Here the aim is to find, among 12 crystals of space group C2/m that contain sulfur, one with a density of states near the Fermi level of 0.612 states/eV per atom, within 0.020 states/eV per atom. The calculations use PBEsol in VASP and cover one candidate at a time. The table below lists the volume per atom of each candidate. These values come from earlier calculations.

```
candidate   volume per atom (Å³)
BiSbS3                     23.91
Sb2S5                      22.82
MgCuS2                     16.89
Ti2FeSe2S2                 15.61
Cr2CuS4                    14.38
Zn4SnSe4S                  19.39
CdCuS2                     18.51
Ni3S4                      13.73
V2SeS                      14.02
LiCuAgS2                   18.37
Li2VCoS4                   14.44
Cd5Se3S2                   21.34
```

Earlier results for crystals of space group C2/m that contain sulfur show that those with a larger volume per atom mostly have a lower density of states near the Fermi level. This guides the choice. Li2VCoS4 is the first candidate. Its density of states near the Fermi level is 0.406 states/eV per atom. This lies below the target. A crystal with a smaller volume per atom is tried next: V2SeS, at 14.02 Å³. The result is 0.992 states/eV per atom. This lies above the target. A crystal with a larger volume per atom is tried next: Cr2CuS4, at 14.38 Å³. The result is 0.621 states/eV per atom. That matches the target. No further crystal needs to be checked.